This section describes a search: at which biaxial strain in the (100) plane does the strain normal to the plane of MgZnO2 (P-4m2) come to 0.977 %, within 0.100 %? The calculations were done with PBE, using VASP. Only the settings -1.6, -0.8, +0.8 and +1.6 % can be computed, and the search is restricted to these values.

At +0.8 %, the first calculation gives -0.628 %. The result so far is too low, and a crystal that is stretched in a plane usually gets thinner across it. On that basis the search continues with -0.8 %, which returns 0.679 %.

The result moved toward the target without reaching it. Going further, to -1.6 %, gives 1.393 %. Between the neighbouring settings -1.6 % and -0.8 % the result crosses the target of 0.977 %, but neither run is within the tolerance. We therefore report the closer one, -0.8 %, with 0.679 %. A straight line through the two results suggests the target lies at about -1.13 %.